# Matching of a target effective hole mass within a set of crystals that contain yttrium

An effective hole mass of 0.88 mₑ, within 0.08 mₑ, is sought among 12 crystals that contain yttrium. For this purpose, the candidates are calculated individually with VASP at the r2SCAN level.

The minimum direct gap of each candidate, known from earlier calculations, is listed in the following table.

| candidate | minimum direct gap (eV) |
|---|---|
| YSc2AlN4 (P4/mmm) | 0.603 |
| YSc4AlN6 (P2/m) | 0.561 |
| YSc4BN6 (P3m1) | 1.911 |
| YInAsN (P3m1) | 1.271 |
| LaYAl2O6 (P4/mmm) | 4.081 |
| LuYAl2O6 (R32) | 5.945 |
| LuYO3 (cubic perovskite) | 1.200 |
| YSc4N5 (I4/m) | 1.023 |
| Y2Al3B3N8 (Pm) | 1.785 |
| YHfNO2 (Pmma) | 1.474 |
| LuYAl2O6 (P2_1/c) | 3.563 |
| YNbO4 (Cmmm) | 2.882 |

For crystals that contain yttrium, a larger minimum direct gap has been found in earlier results to go mostly with a larger effective hole mass, and the selection was guided accordingly. The calculation for LaYAl2O6, chosen as the first candidate, gives 1.52 mₑ. A crystal with a smaller minimum direct gap is required because the result lies above the target. YNbO4, with a minimum direct gap of 2.882 eV, is calculated next and gives 2.25 mₑ. The rule of thumb is not followed by YNbO4, whose result moved away from the target. Factors other than the minimum direct gap therefore play a role, and the search is continued. Since the value is too high, the search moves to a smaller minimum direct gap. For YSc4AlN6, with 0.561 eV, 0.37 mₑ is obtained. From a linear estimate, a minimum direct gap of about 1.191 eV is expected to give the target. The calculation is therefore performed for LuYO3 (1.200 eV), the closest remaining candidate, giving 0.86 mₑ. This is within the tolerance of the target, 0.88 mₑ, and this crystal is therefore identified as the one sought. The search ended after four runs.